I looked for a crystal with an elastic constant C11 of 322.61 GPa, within 7.00 GPa, among 9 crystals that contain calcium, working through them one at a time with MACE-MPA-0 in MACE.

For each candidate, the formation energy is known from earlier calculations. Here they are:

| candidate | structure | formation energy (eV/atom) |
|---|---|---|
| CaHfAl2O6 | P4/mmm | -3.041 |
| SrCaRu2O6 | Fm-3m | -1.844 |
| CaGdCuO4 | I4mm | -2.352 |
| BaCaSn2O6 | P4/mmm | -2.281 |
| CaMgZnO3 | P3m1 | -2.326 |
| CaLi2Si2O6 | R-3 | -2.574 |
| Ca2MgGe2Pb | P-4m2 | -0.251 |
| Ca3Cu8 | Im-3m | -0.119 |
| CaMgPt6O8 | Pm-3 | -1.078 |

Earlier results for crystals that contain calcium show that those with a higher formation energy mostly have a lower elastic constant C11, and I used this to guide the choice. To begin with I took CaGdCuO4, which gave 244.33 GPa. Since the result was below the target, I moved to CaHfAl2O6, with a lower formation energy of -3.041 eV/atom, and got 326.89 GPa. That makes this crystal the one being looked for, and the search stops here.